### Finding the biaxial strain in its plane that gives NbTeSe (single layer) a target film height

We determine the biaxial strain in its plane at which NbTeSe (single layer) has a film height of 3.828 Å. The tolerance is 0.006 Å. Calculations use MACE-MPA-0 as implemented in MACE. Calculations are available only at -2, -1, 0, +1 and +2 %.

The first run, at 0 %, gives 3.888 Å.

This is above the target. We probe a second setting, -2 %, to find the trend. The result is 3.955 Å.

A linear estimate from the last two runs points to about +1.8 %. We run the closest available setting, +2 %. This yields 3.832 Å.

This agrees with the target within the tolerance, and the search ends.